This section looks for a crystal among 11 crystals that contain cobalt whose mean nearest-neighbour distance is 2.43 Å, give or take 0.02 Å. Candidates are calculated one by one with r2SCAN in VASP. Below we list the mean atomic mass, which is already available for all candidates.

```
candidate,mean atomic mass (u)
InCo2 (P6_3/mmc),77.56
CoIr2RuSi8 (P2/m),64.09
Co2Sn (P6_3/mmc),78.86
Ti3Co3Si2Ge (P-62m),49.91
Al2CoCu (P4/mmm),44.11
CoRuSi4 (R-3m),45.39
Co2NiCuO4 (P2/m),38.01
HfCo6Si2Ge4 (P-6m2),67.60
Mg2Co3Ni3C2 (P4mm),42.55
NbCoSi (half-Heusler),59.97
Fe4Co3Pd (Cmmm),63.32
```

Among crystals that contain cobalt, earlier results indicate that the mean atomic mass and the mean nearest-neighbour distance tend to rise together. This is used to guide the choice. We begin with CoRuSi4, whose mean nearest-neighbour distance comes out as 2.30 Å. With the result below the target, we try Ti3Co3Si2Ge, whose mean atomic mass of 49.91 u is higher. Its result is 2.40 Å. Since the result is below the target, the next candidate should have a higher mean atomic mass. We pick NbCoSi (59.97 u), which gives 2.42 Å. It therefore matches the target of 2.43 Å, and the search is complete.